### Finding the strain along [001] under uniaxial stress that gives Cd5Te2SeS2 (I-4m2) a set uniaxial stress

SevenNet-l3i5 calculations in SevenNet 0.13.0 are used to find the strain along [001] under uniaxial stress at which Cd5Te2SeS2 (I-4m2) has a uniaxial stress of 0.262 GPa, to within 0.050 GPa. Only the settings -2.4, -1.2, +1.2 and +2.4 % are open for runs.

At −2.4 % the calculation gives −0.481 GPa. The last result is too low, and more stretching needs more tensile stress. The next run therefore uses −1.2 % and gives −0.252 GPa. A straight line through the last two runs reaches the target at about +1.5 %. Nearest available setting: +1.2 %, giving 0.271 GPa. This meets the target within the tolerance, and no further runs are needed.